**Workflow record: volume per atom of ZrNCl (R-3m) controlled by biaxial strain in the (0001) plane**

The question was which biaxial strain in the (0001) plane gave ZrNCl (R-3m) a volume per atom of 16.51 Å³, within 0.05 Å³. It was answered with calculations using PET-OMat-S+D3(BJ) in UPET. The workflow allowed runs at -4.5, -3, -1.5 and 0 % and at no other settings.

A first calculation was made at 0 %. The result was 17.15 Å³. At this point the result was too high. It is known that stretching a crystal usually gives it more volume. The search therefore moved to −3 %, which gave 16.50 Å³. This was within the tolerance of the target, and the search ended after two runs.